# Screening of crystals of space group P-3m1 for a target maximum zone-centre phonon frequency without LO shift

Among 12 crystals of space group P-3m1, one with a maximum zone-centre phonon frequency without LO shift of 266.99 cm⁻¹, within 30.00 cm⁻¹, is sought. The maximum zone-centre phonon frequency without LO shift is calculated for one candidate at a time at the SevenNet-l3i5 level with SevenNet 0.13.0.

The mean nearest-neighbour distance of each candidate, as known from earlier calculations, is listed in the following table.

```
candidate	mean nearest-neighbour distance (Å)
Zr3HfTi2N6	2.216
Ca3ZrTi2O9	2.070
BaSr2Zr3O9	2.266
Co3Ni2Ru	2.483
HgSnPb4S6	2.928
TiMo5N6	2.159
RbAgCl2	2.982
Sr3Nb2SnO9	2.207
SrCa2P2	2.930
La2ScIn9	3.223
CsCu3O2	2.123
Cr3NiPb4	2.792
```

Among crystals of space group P-3m1, a lower maximum zone-centre phonon frequency without LO shift has mostly been found together with a larger mean nearest-neighbour distance in earlier work. The selection is guided accordingly. The search begins with BaSr2Zr3O9, for which a maximum zone-centre phonon frequency without LO shift of 807.90 cm⁻¹ is calculated. The result lies above the target, and the next candidate is therefore RbAgCl2, whose mean nearest-neighbour distance is larger at 2.982 Å. A value of 171.54 cm⁻¹ is obtained. A linear estimate from the last two results puts the target near a mean nearest-neighbour distance of 2.875 Å. The nearest remaining candidate, HgSnPb4S6, with 2.928 Å, yields 246.86 cm⁻¹. This result is within the tolerance, so this crystal was identified as the one sought.